Locating the strain along [110] under uniaxial stress at which Sr2MoO4 (I4/mmm) attains a given transverse strain

This section reports on a search for the strain along [110] under uniaxial stress at which Sr2MoO4 (I4/mmm) attains a transverse strain of −0.729 %, with a tolerance of 0.080 %. All runs use PBEsol in VASP 6.6.1. Calculations can be carried out only at the following settings: -2.4, -1.2, +1.2 and +2.4 %.

The initial run was made at −2.4 % and produced 0.838 %.

Because a crystal that is stretched in one direction usually shrinks across it, a value that is too high indicates which side of the range to pursue. The run at −1.2 % was chosen on that basis and yields 0.410 %.

On a straight-line estimate through the last two results, the target lies at about +2.0 %. The next run was therefore made at +2.4 %, the nearest possible setting, and gave −0.766 %.

The result is within the tolerance, so no further runs are required.

A summary of every run described above follows, listed in the order in which the runs were completed.

```
strain (%)  transverse strain (%)
−2.4                        0.838
−1.2                        0.410
2.4                        −0.766
```